Calculations at the PBEsol level in FLEUR are used here to find, one by one, which of 12 films with (111) faces has a net spin moment per atom of 0.678 μB, within 0.040 μB. These results rest on structures relaxed earlier with PBE. Earlier calculations already provide density of states near the Fermi level for all candidates, summarised in this table.

| candidate | crystal structure | film | DOS within 0.2 eV of the Fermi level (states/eV per atom) |
|---|---|---|---|
| Ni6PtGe(111) | – | 8 Å, Ge at the surface | 1.58 |
| Ni2Cu(111) | – | 12 Å, Cu at the surface | 1.32 |
| FeNi3(111) | Cu3Au type | 4.1 Å | 1.24 |
| Ni3Pt(111) | Cu3Au type | 8.4 Å | 1.72 |
| Co3Cu2(111) | – | 10 Å, Cu at the surface | 0.85 |
| MnZn3(111) | Cu3Au type | 8.8 Å | 0.58 |
| PtRh(111) | – | 9 Å, Rh at the surface | 2.08 |
| MnNi3(111) | Cu3Au type | 8.2 Å | 1.14 |
| Ni3Pd(111) | – | 8 Å, Ni at the surface | 1.84 |
| Fe3Pt(111) | – | 9 Å, Fe at the surface | 1.22 |
| Co3Ru2(111) | – | 10 Å, Ru at the surface | 1.40 |
| Ni(111) | – | 12 Å, Ni at the surface | 1.82 |

Guiding the choice is a rule from earlier results for films with (111) faces: as density of states near the Fermi level rises, net spin moment per atom mostly falls. For the first candidate, MnNi3(111), the net spin moment per atom comes out at 1.321 μB. Too high. Next is Ni3Pt(111), whose density of states near the Fermi level of 1.72 states/eV per atom is higher, with a result of 0.659 μB. With this result the crystal that was looked for has been found.